Which of 15 crystals of two elements has an effective hole mass of 0.559 mₑ, within 0.100 mₑ? I calculate the effective hole mass candidate by candidate with PBE+D3(BJ) in VASP. Earlier calculations give the following band gap for the candidates.

```
candidate    structure  band gap (eV)
TiBr4             C2/c          1.639
AuBr          I4_1/amd          1.753
As2S3              P-1          1.571
BaO             P4/nmm          3.517
ScCl3              R-3          3.644
BeBr2             Ibam          5.337
SF4         P2_12_12_1          4.635
GeS2             I-42d          2.271
H2O           I4_1/amd          5.366
Se5S                C2          0.681
CdI2            P6_3mc          2.158
HgS             P3_221          1.222
BiCl3            P-31m          3.050
GeP               C2/m          0.331
SnC        zinc blende          0.712
```

In earlier results for crystals of two elements, the ones with a larger band gap have mostly shown a larger effective hole mass. This guides which candidate I try next.

For the first candidate, BeBr2, the result is 2.541 mₑ. The last value is too high. I continue with GeS2, whose band gap of 2.271 eV is smaller, and get 0.571 mₑ. The result is close enough to 0.559 mₑ, so this crystal is my answer.